The target is a minimum direct gap of 2.18 eV for Ba2HfPbO6 (P4/mmm), within 0.01 eV. The setting to vary is the biaxial strain in the (001) plane. Each run uses HSE06@PBE in GPAW. The crystal structures were relaxed beforehand with a different method, PBEsol. The available settings are -0.75, 0, +0.75 and +1.5 %, and no others.

First run: 0 %. Result: 2.26 eV.

The result is too high. To find which way to go, the next run is at -0.75 %. It gives 2.29 eV.

A linear estimate from the last two runs gives about +2.00 %. The closest setting we can use is +1.5 %. The result is 2.18 eV.

The value lies within the tolerance, so we stop.